Among 12 crystals that contain nitrogen, one with a band gap of 4.865 eV, to within 0.200 eV, is sought. Each candidate is calculated in turn with rVV10 in VASP.

For each candidate, the volume per atom is known from earlier calculations:

```
candidate	volume per atom (Å³)
H5C5SN3 (P-1)	10.3
TeH5C5N3 (P-1)	11.9
Sc2AlN3 (R3)	12.8
AlB2SbN2 (Cm)	16.2
B4SbN3 (Amm2)	15.4
ZnGaN2 (P-4m2)	12.2
ZrHfN2 (R3m)	15.3
BN (zinc blende)	6.0
AlB5N6 (P-62m)	9.8
HfTi3AlN3 (P-6m2)	12.2
H4CN2O (P-42_1m)	8.7
H9C14NO (P2_1/c)	9.1
```

Among crystals that contain nitrogen, a larger volume per atom has mostly gone with a smaller band gap in earlier results. The search uses this to pick the next candidate. The first candidate is Sc2AlN3, with a band gap of 2.033 eV. This is too low, so a crystal with a smaller volume per atom is next: H4CN2O, at 8.7 Å³. It gives 4.748 eV. This crystal meets the target of 4.865 eV, so the search stops here.